Which biaxial strain in the (001) plane gives Mg3ZnO4 (Cmmm) the maximum zone-centre phonon frequency without LO shift we want

Take Mg3ZnO4 (Cmmm). Which biaxial strain in the (001) plane gives it a maximum zone-centre phonon frequency without LO shift of 717 cm⁻¹, to within 2 cm⁻¹? We'll find out by running rigid-ion Morse in LAMMPS 22 Jul 2025. We can't pick any setting we like. We can run at -3, -2, -1 and 0 %, and only there.

First run: 0 %. Result: 704 cm⁻¹. The first run used the extreme setting. Its value came out too low. That leaves one direction. We try −2 % and get 732 cm⁻¹. Put a straight line through those two points. The target sits at roughly −0.9 %. We run −1 %, the nearest setting, and get 718 cm⁻¹. That is close enough to 717 cm⁻¹. The search is done after three runs.